This study seeks the biaxial strain in the (001) plane that brings the volume per atom of CaSiO3 (cubic perovskite) to 8.99 Å³, within 0.01 Å³, by means of r2SCAN calculations with VASP 6.6.1. Calculations could be carried out only at -2.25, -1.5, -0.75 and 0 %.

A first calculation is made at 0 %, giving 9.14 Å³. The current value is too high. As stretching a crystal usually gives it more volume, the appropriate next setting is -0.75 %, for which the calculation returned 9.06 Å³. A straight line through the last two runs reaches the target at approximately -1.41 %. The nearest available setting, -1.5 %, gives 8.99 Å³. The result agrees with the target of 8.99 Å³ within the tolerance, which concludes the search.